### Biaxial strain in its plane required for a given ionisation energy in VS2 (single layer)

Target: ionisation energy of VS2 (single layer) equal to 6.367 eV, within 0.005 eV. The biaxial strain in its plane needed is found from PBEsol+U calculations in VASP. The available settings are limited to 0, +1, +2 and +3 %.

The first run is made at 0 %. Result: 6.323 eV. With the first value too low and the first setting already at the edge of the range, all remaining candidates lie on one side. The run at +1 % followed, giving 6.370 eV.

This is within the tolerance, and the search ends. The interpolated setting for 6.367 eV is about +0.94 %.